Target for this series: a minimum direct gap of 0.86 eV for AlGa2As2P (P3m1), within 0.03 eV, by adjusting the biaxial strain in the (11-20) plane. Calculations are done with LDA in CP2K. The accessible settings are limited to -1.5, -0.75, 0, +0.75 and +1.5 %, and the answer is therefore confined to these values.

Starting at 0 %, the calculation yielded 1.05 eV. As the value is too high and the direction is not yet known, a second point was calculated at −0.75 %. The result was 1.08 eV. The last step went in the wrong direction. The next run was made on the other side, at +0.75 %, and gave 0.92 eV. The last two results, joined by a straight line, indicate roughly +1.31 %. At +1.5 %, the closest setting, the result was 0.78 eV. The target of 0.86 eV is bracketed by the results for +0.75 % and +1.5 %, which are neighbours among the available settings. Both miss the tolerance, so no setting is accepted. The result for +0.75 % is the closest, at 0.92 eV. By linear interpolation the target would be reached at about +1.07 %.